## Finding the biaxial strain in the (0001) plane that gives PtSnS4 (P3m1) the wanted band gap

Task: find the biaxial strain in the (0001) plane at which the band gap of PtSnS4 (P3m1) reaches 0.76 eV, within 0.01 eV. Calculations use rev-vdW-DF2 in VASP. We can run at -3, -2, -1 and 0 % and at no other setting.

First run, at 0 %: 0.68 eV.

Run one was made at an extreme setting and came out too low. That leaves settings on one side only. -2 % is next, with a result of 0.83 eV.

A linear estimate puts the target near -1.1 %. The run at -1 %, the nearest available, gives 0.76 eV.

That meets the target of 0.76 eV within the tolerance. No further runs are needed.

Table of all runs, in the order performed:

```json
[
  {"strain (%)": 0, "band gap (eV)": 0.68},
  {"strain (%)": -2, "band gap (eV)": 0.83},
  {"strain (%)": -1, "band gap (eV)": 0.76}
]
```